The task is to pick, from 8 crystals that contain beryllium, a crystal whose c-axis product of resistivity and mean free path is 13.0 ×10⁻¹⁶ Ω m², give or take 0.4 ×10⁻¹⁶ Ω m². Each candidate is calculated in turn with PBEsol, using VASP. Here are the candidates together with their volumes per atom, taken from earlier calculations.

```
candidate  structure  volume per atom (Å³)
Zn5Be            R32                  13.1
ScBe5         P6/mmm                  10.2
BeCd5            R32                  18.9
Be5Cd            R32                  10.2
BeAu2         I4/mmm                  14.0
ZnBe            R-3m                  10.9
ZrBe5         P6/mmm                  10.2
HfBe5         P6/mmm                  10.0
```

Earlier results for crystals that contain beryllium show that those with a larger volume per atom mostly have a smaller c-axis product of resistivity and mean free path. We can use this to guide our choice among the candidates.

We begin the search with Be5Cd. The result is 30.9 ×10⁻¹⁶ Ω m².

Since the value exceeds the target, the next candidate should have a larger volume per atom. The calculation for BeCd5, whose volume per atom is 18.9 Å³, gives 12.9 ×10⁻¹⁶ Ω m².

That is within the tolerance, which means we have found the crystal we wanted.